I am looking for the pressure at which the lattice parameter a of Mg6Sb3As (R-3m) comes to 8.886 Å (within 0.010 Å), using PBEsol in SIESTA 5.4.2. For this question I am limited to the settings 0, 1, 2, 3 and 4 GPa, and I cannot place runs between them.

My first calculation was at 0 GPa. The result is 9.072 Å. The value so far was too high. Since pressure usually shortens the lattice parameters, I moved to 2 GPa, on the side this points to, and obtained 8.937 Å.

On a linear estimate through the last two runs, the target lies at about 2.8 GPa. I used 3 GPa, the nearest available, and obtained 8.879 Å. With that, the target of 8.886 Å is met within the tolerance, after three runs in total.